### Which biaxial strain in the (001) plane gives Al2CdTe4 (I-4) the wanted minimum direct gap

We searched for the biaxial strain in the (001) plane that gave Al2CdTe4 (I-4) a minimum direct gap of 1.812 eV, within 0.010 eV. The calculations used RPBE+D3 in VASP. A prior relaxation with LDA supplied the crystal structures. We could run the calculations at -3, -1.5, 0, +1.5 and +3 % and at no other settings.

A first run at 0 % came out at 1.994 eV. The value lay above the target. One run could not tell us which way to move. At -3 %, we got 2.105 eV. The last step went the wrong way. We crossed to the other side, to +1.5 %. It gave 1.910 eV. A linear estimate put the target at about +3.8 %. The next run used +3 %, the nearest setting. Result: 1.816 eV. This was within the tolerance. The search stopped.